## Matching a required mean nearest-neighbour distance within crystals of three elements

Among 14 crystals of three elements, the aim is a mean nearest-neighbour distance of 2.467 Å (tolerance 0.030 Å). Candidates are calculated one by one using r2SCAN+rVV10 in the unnamed code. Known values of mean atomic mass for the candidates are as follows.

| candidate | mean atomic mass (u) |
|---|---|
| Ta2Al3Rh (P6_3/mmc) | 91 |
| ZnSn3O4 (I4mm) | 61 |
| ZrNi2Si2 (I4/mmm) | 53 |
| VClO (Pmmn) | 34 |
| NbNiGe (P6_3mc) | 75 |
| NiCu2Bi (Heusler) | 99 |
| Li2ReCl6 (R-3) | 46 |
| Tl2ICl (Amm2) | 143 |
| Zn2HgTe3 (P1) | 119 |
| Y2Si2O7 (P2_1/c) | 31 |
| Mg3SeO6 (R-3) | 25 |
| LiTaO3 (R3c) | 47 |
| Pd2SiGe (P2_1) | 78 |
| Nb6PbO16 (Amm2) | 44 |

The choice of the next candidate follows a trend seen in earlier results for crystals of three elements: a higher mean atomic mass mostly accompanies a larger mean nearest-neighbour distance.

The first candidate is ZrNi2Si2, with a mean nearest-neighbour distance of 2.376 Å. This is too low, so a crystal with a higher mean atomic mass follows: ZnSn3O4, with 61 u. It gives 2.075 Å. Contrary to the expected trend, ZnSn3O4 moves the result away from the target. The mean atomic mass is clearly not the whole story. To raise the result, the search moves to a higher mean atomic mass with NiCu2Bi (99 u), which gives 2.683 Å. The last two results, joined by a straight line, point to a mean atomic mass of roughly 86 u. Ta2Al3Rh, with 91 u, is nearest among those left and returns 2.615 Å. From a straight line through the latest two points, the target corresponds to a mean atomic mass of about 74 u. We calculate NbNiGe (75 u), the closest match, and obtain 2.464 Å. The search concludes with this crystal, which matches the target.